The aim is to find, among 11 crystals of space group Cmcm, a crystal whose formation energy is -0.4557 eV/atom, to within 0.0800 eV/atom. Candidates are calculated one after the other using r2SCAN in the unnamed plane-wave code.

Here are the candidates together with their mean nearest-neighbour distance, as found in earlier calculations.

```
candidate	mean nearest-neighbour distance (Å)
SrO2	1.83
Cu3Se2S	2.30
ThAl4Co	2.57
BaZnSO	2.28
Ti2Nb	2.76
BaZnO2	2.17
CaTeO4	1.90
ThGe2	2.83
ZrNi	2.64
CaSO4	1.62
CaSeO4	1.76
```

Earlier results for crystals of space group Cmcm show that those with a larger mean nearest-neighbour distance mostly have a higher formation energy, which helps guide the choice.

1. The search starts with Ti2Nb, which gives 0.0860 eV/atom.
2. Too high. Moving to a smaller mean nearest-neighbour distance, the next choice is ThAl4Co (2.57 Å), which yields -0.4836 eV/atom.

That matches -0.4557 eV/atom within the tolerance, so this crystal is the one sought, found after two runs.